### Which biaxial strain in the (0001) plane gives WPb2 (P6_222) the wanted strain normal to the plane

I looked for the biaxial strain in the (0001) plane that brings the strain normal to the plane of WPb2 (P6_222) to -1.3 %, within 0.2 %, using PBEsol in VASP and trying one setting after another. Runs are possible only at -2, -1, +1 and +2 %, so that is the set of settings to choose from.

The first setting was +2 %, with a result of -1.6 %.

Since the value was too low and a crystal that is stretched in a plane usually gets thinner across it, the sensible next step was -1 %. It gave 0.9 %.

I then tried +1 %, between -1 % and +2 %, since the target lies between the results at those two settings. The result was -0.8 %.

No setting reached the target in the end. +1 % and +2 % are neighbours among the available settings, and -1.3 % lies between their results, yet neither result falls within the tolerance. The closer of the two is +2 %, with -1.6 %, and a straight line between them reaches the target at about +1.6 %.